We search 14 crystals of space group P4mm for one with a density of 3.03 g/cm³, within 0.10 g/cm³, and calculate each candidate in turn with rev-vdW-DF2 in VASP.

Below, each candidate comes with its known mean atomic mass.

\begin{tabular}{lr}
\hline
candidate & mean atomic mass (u) \\
\hline
MgSn5O6 & 59.5 \\
MgGe2Sn3O6 & 51.8 \\
ScInPCl & 56.5 \\
CuSn3O4 & 60.5 \\
NiSbO3 & 45.7 \\
MgSn5S6 & 67.5 \\
MgSn5Se6 & 91.0 \\
Fe2PBr & 55.6 \\
Cd8Te2Se3S3 & 93.0 \\
MgCuS2 & 38.0 \\
Sn4TeSe3 & 104.9 \\
CuGe2Pb3O6 & 77.2 \\
CdCu3S4 & 53.9 \\
Cu2TeS & 71.7 \\
\hline
\end{tabular}

For crystals of space group P4mm, earlier results link a higher mean atomic mass to a higher density in most cases, and we pick candidates accordingly.

Our first calculation, for Sn4TeSe3, yields 6.05 g/cm³. Since the value is too high, we try ScInPCl, which has a lower mean atomic mass (56.5 u). It gives 3.55 g/cm³. From the last two points, a straight line gave about 46.4 u for the mean atomic mass at the target. NiSbO3, with 45.7 u, was nearest among those left and gave 6.74 g/cm³. NiSbO3 moves the result away from the target, which shows the limits of the mean atomic mass as a guide. Since the value is too high, we try MgCuS2, which has a lower mean atomic mass (38.0 u). It gives 3.08 g/cm³. This crystal matches the target of 3.03 g/cm³, and the search ends.